**Locating the pressure that yields a desired mean nearest-neighbour distance for LiHfTiBiO6 (F-43m)**

This section locates the pressure at which the calculated mean nearest-neighbour distance of LiHfTiBiO6 (F-43m) equals 2.0728 Å, within 0.0020 Å. All runs use PBEsol in Quantum ESPRESSO. Only the settings 0, 3, 6, 9 and 12 GPa are admissible for the calculations.

A first calculation at 0 GPa returns 2.1049 Å. 6 GPa is chosen next because the value is too high and pressure usually brings the atoms closer together. This run gives 2.0835 Å. A straight line through the last two runs reaches the target at about 9.0 GPa. The nearest available setting, 9 GPa, gives 2.0738 Å. This value falls inside the tolerance, which concludes the search.

The runs, in the order carried out, are collected in the following table.

| pressure (GPa) | mean nearest-neighbour distance (Å) |
|---|---|
| 0 | 2.1049 |
| 6 | 2.0835 |
| 9 | 2.0738 |